## Screening of crystals that contain aluminium for a target density

A density of 4.6 g/cm³, within 0.1 g/cm³, is the target for a search among 12 crystals that contain aluminium. Each candidate is calculated in turn with PET-OMAD-S+D3(BJ) in UPET. The mean atomic mass is already known for each candidate and is listed below.

| candidate | mean atomic mass (u) |
|---|---|
| Al2GaP3 (Imm2) | 36.10 |
| InAlSb2 (P-4m2) | 96.33 |
| Al7Sb2As5 (R3m) | 57.64 |
| AlGaAg2O4 (C2/m) | 47.06 |
| AlGa2In3As6 (P-4m2) | 80.03 |
| Al4C3 (R-3m) | 20.57 |
| Al5SbAs2P2 (I-4m2) | 46.85 |
| AlCuS2 (I-42d) | 38.66 |
| Y2Al3In3N8 (R-3m) | 44.70 |
| Al4AsP3 (Amm2) | 34.47 |
| Al2InAs3 (P3m1) | 65.59 |
| ScAl2GaN4 (R3m) | 28.08 |

A trend is known from earlier results for crystals that contain aluminium: a higher mean atomic mass mostly goes with a higher density. It is applied here to guide the choice.

The search starts with Al7Sb2As5, which gives 4.0 g/cm³. With the result too low, Al2InAs3 is calculated next, as its mean atomic mass of 65.59 u is higher. The value obtained is 4.6 g/cm³. This is the crystal that was looked for. The search is concluded after two runs.